Setting the mean nearest-neighbour distance of PbTe (rock salt) by share of Te replaced by Se

We looked for the share of Te replaced by Se that brings the mean nearest-neighbour distance of PbTe (rock salt) to 3.14 Å (tolerance 0.01 Å), calculating with r2SCAN in the unnamed code. The settings open to us are limited to 0, 25, 50, 75 and 100 %.

The run at 25 % comes out at 3.23 Å. That is too high, and one run does not show which way to go, so we tried 0 % next, which gives 3.27 Å.

From the last two runs, a linear estimate gives roughly 81 %. The run at 75 %, the closest available, yields 3.14 Å. That falls within the tolerance, which ends the search after three runs.